We look for the share of As replaced by P that brings the mean nearest-neighbour distance of AlAs (zinc blende) to 2.4571 Å, within 0.0040 Å, calculating each setting with r2SCAN in VASP. We can only run the calculations at 0, 25, 50, 75 and 100 %.

At 100 %, the first result is 2.3696 Å. The value from the first run, made at the extreme setting, is too low. With only one direction left, we take 50 % next. The result is 2.3998 Å. Right direction, but still short. Going on to 25 % gives 2.4146 Å. The last step went the right way but not far enough, so we go further, to 0 %. It gives 2.4579 Å. The result matches the target within the tolerance, so we stop here. Interpolated between the results, the setting for exactly 2.4571 Å is about 0.5 %.